Target: a band gap of 2.15 eV (tolerance 0.10 eV) among 11 crystals that contain indium. I run r2SCAN+D3(BJ) in GPAW on one candidate after another. The geometries come from an earlier relaxation with PBE. The candidates with their known mean atomic mass:

```
candidate   structure  mean atomic mass (u)
LiInF4           R-3m                 32.96
Al5InN6            Cm                 27.81
ZnIn2Se4        I-42m                 87.27
AlGaIn2O6       P-6m2                 42.23
AlInSbAs         Pmm2                 84.62
AlGaIn2Se6      P-6m2                 80.02
InCuSe2           R3m                 84.08
Rb2InAuBr6      Fm-3m                 96.22
Cs2InAuBr6      Fm-3m                105.70
AlGaIn2S6       P-6m2                 51.87
Al4GaInSb6       P3m1                 85.25
```

For crystals that contain indium, earlier results suggest that the band gap is mostly smaller where the mean atomic mass is higher. I pick candidates on that basis.

First candidate: Al5InN6. Its band gap comes out as 3.02 eV.

The result is too high. Next is AlGaIn2S6, with a mean atomic mass of 51.87 u, which is higher. It gives 0.58 eV.

Taking the last two results as a straight line, the target lies at a mean atomic mass near 36.39 u, so I calculate LiInF4 (32.96 u) next: 4.55 eV.

The linear estimate from the last two results is a mean atomic mass of roughly 44.39 u. The closest remaining candidate is AlGaIn2O6, at 42.23 u. Result: 2.18 eV.

It matches 2.15 eV within the tolerance, so this is the crystal I wanted.